At which biaxial strain in the (010) plane does Ga4AgAu (Pmn2_1) have a volume per atom of 17.72 Å³, to within 0.02 Å³? Calculations with PBEsol in GPAW are used to answer this. We can run the calculations at -0.8, 0, +0.8 and +1.6 %, and at no other settings.

Starting at -0.8 %, the calculation gives 17.46 Å³. At present the value is too low. Physics tells us that stretching a crystal usually gives it more volume, so 0 % comes next. Its result is 17.58 Å³. Following a linear estimate from the last two results, the target lies near +0.93 %, so the next run is at +0.8 %. It gives 17.72 Å³. That is close enough to 17.72 Å³, and the search stops after three runs.